The question was at which biaxial strain in the (001) plane the band gap of Ge2CSO (Cc) reaches 1.64 eV, within 0.01 eV. It was answered by calculations with PBEsol in GPAW. Structural relaxation had been carried out beforehand with PBE. No runs can be made at settings other than -1.5, -0.75, 0, +0.75 and +1.5 %.

The first run, at 0 %, gave 1.54 eV. Too low a value was obtained, and one run does not show which way to go. A second run at +1.5 % gave 1.39 eV.

From a straight line through the last two runs, the target is expected at about -1.00 %. The closest available setting is -0.75 %, and it gave 1.59 eV. A straight line through the last two runs reaches the target at about -1.31 %. The nearest available setting, -1.5 %, was run next and gave 1.64 eV. This lies within the tolerance, and the search was stopped after four runs.